### The density of AlInAs2 (P-4m2) as a function of share of As replaced by P

At which share of As replaced by P does the density of AlInAs2 (P-4m2) reach 3.7 g/cm³, within 0.1 g/cm³? I answer this question with calculations using PBEsol in VASP. The available data are limited to the settings 0, 25, 50, 75 and 100 %.

The run at 0 %, with which I began, gives 4.8 g/cm³. I began at one end of the range of settings, and the result there was too high. All remaining candidates lie on the opposite side, so the second run uses 25 %. It gives 4.5 g/cm³. From the last two runs, a linear estimate puts the target at roughly 92 %. At 100 %, the nearest available setting, the result is 3.7 g/cm³. The result falls within the tolerance, and three runs were enough to reach it.